Fe6TeSe5 (R32): finding the pressure that gives the wanted minimum direct gap

For Fe6TeSe5 (R32), which pressure gives a minimum direct gap of 0.625 eV? A result within 0.005 eV counts. We find out with r2SCAN in VASP. Pick from 0, 2, 4 and 8 GPa. Those are the only settings we can run.

At 0 GPa, the first run gives 0.717 eV.

The first run sat at one end of the settings, and the value was too high. There is nowhere to go but the other way. So the next run uses 2 GPa, which gives 0.692 eV.

A straight line through the last two runs reaches the target at about 7.4 GPa. The nearest available setting is 8 GPa. It gives 0.626 eV.

Good, that is within the tolerance. No more runs are needed.